## Setting the pressure to match a wanted minimum optical phonon frequency for Zn3CdTe3Se (P3m1)

Goal of this workflow: a minimum optical phonon frequency of 26.47 cm⁻¹ (within 0.40 cm⁻¹) for Zn3CdTe3Se (P3m1), reached by adjusting the pressure. Each run is a PBEsol calculation in the unnamed code. Calculations are possible at 0, 1.5, 3 and 4.5 GPa, and at no other settings.

To begin, we calculate at 0 GPa. The result is 27.34 cm⁻¹.

With the first run at the end of the range already too high, every remaining candidate lies on one side. The workflow picks 1.5 GPa and obtains 25.18 cm⁻¹. The closest result is 27.34 cm⁻¹, from 0 GPa, but it is still outside the tolerance. The target 26.47 cm⁻¹ lies between the results for the neighbouring settings 0 GPa and 1.5 GPa, and a linear estimate places it at about 0.6 GPa.